I looked for the biaxial strain in the (010) plane at which Cd4TeS3 (Amm2) has a density of 4.829 g/cm³, allowing 0.010 g/cm³ either way, using PBE in VASP. The calculations can only be carried out at 0, +1, +2 and +3 %, so the answer is limited to these settings.

The calculation at +2 %, the first of the series, gave 4.805 g/cm³. With the result too low, I relied on the fact that stretching a crystal usually lowers its density. That points towards 0 %, which gave 4.912 g/cm³. The results at 0 % and +2 % bracket the target. The next run, at +1 % between them, gave 4.859 g/cm³. I was not able to find a setting that reaches the target. The results for +1 % and +2 %, which are adjacent among the available settings, bracket 4.829 g/cm³ without either being within the tolerance. The closest result is that of +2 %, 4.805 g/cm³. On a straight line between the two, the target would be reached at about +1.6 %.